Among 13 crystals of space group Ima2, a crystal with a band gap of 1.45 eV (tolerance 0.03 eV) is sought. Candidates are calculated one after the other with PBE using GPAW.

For each candidate, the formation energy from earlier calculations is given in the table below.

| candidate | formation energy (eV/atom) |
|---|---|
| RbNaGeAs2 | −0.318 |
| CoNiB | −0.225 |
| CsNaGeAs2 | −0.332 |
| B2PN | −0.257 |
| YAlN2 | −1.152 |
| KNaGeAs2 | −0.332 |
| In2TeS | −0.344 |
| KAu4GeSn | −0.189 |
| GaAlSb2 | −0.173 |
| GaAlAs2 | −0.413 |
| GaInSb2 | −0.136 |
| ZnSnN2 | 0.117 |
| YZr2Al3Ni3 | −0.651 |

Among crystals of space group Ima2, those with a higher formation energy have mostly been found to have a smaller band gap. The choice is guided accordingly.

Starting with In2TeS, the result is 0.00 eV. The value falls short of the target. Next, YZr2Al3Ni3 is chosen for its lower formation energy (−0.651 eV/atom), and 0.00 eV is obtained. Since the result is too low, a lower formation energy is required. The candidate YAlN2 (−1.152 eV/atom) gives 1.46 eV. This crystal is accordingly taken as the one that was looked for, and no further crystals are examined.